The task is to identify, from 11 crystals of space group C2/m that contain nitrogen, a crystal whose transverse speed of sound equals 5.627 km/s within 0.060 km/s. I proceed candidate by candidate, calculating the transverse speed of sound with PET-MAD-S 1.6+D3(BJ) in UPET. The following table shows the mean atomic mass for each candidate, known in advance.

```
candidate,mean atomic mass (u)
YSc5N6,33.1
Y2Sc5N7,35.8
Y2Sc2InN5,45.3
Sc5AlN6,28.0
Y6ScAlN8,44.8
Sc5GaN6,31.5
Sc2Al2GaN5,28.4
Sc4GaN5,32.0
Sc5InN6,35.3
Sc5In2N7,39.5
ScInN2,46.9
```

My choice is guided by earlier results for crystals of space group C2/m that contain nitrogen, in which those with a higher mean atomic mass mostly show a lower transverse speed of sound.

I began with Sc5In2N7, for which the transverse speed of sound comes out as 4.903 km/s. Too low. The next choice is therefore Sc4GaN5, with a lower mean atomic mass of 32.0 u. Its result is 5.505 km/s. A straight line through the last two results puts the target at a mean atomic mass of about 30.5 u. Of the remaining candidates, Sc5GaN6 comes nearest, at 31.5 u, and it gives 5.621 km/s. This is the crystal I was looking for, so the search ends here, after three runs.